A series of BLYP+D3 calculations with SIESTA 5.4.2 was used to identify the biaxial strain in the (001) plane at which the volume per atom of MgS (rock salt) comes to 17.885 Å³, within 0.060 Å³. Calculations are available only at the following settings: -1.5, 0, +1.5 and +3 %.

The search started at 0 % with a result of 18.290 Å³.

It is known that stretching a crystal usually gives it more volume. As the value so far was too high, the search moved to -1.5 %, where the result was 17.907 Å³.

The tolerance is thus satisfied, and the search terminates after two runs.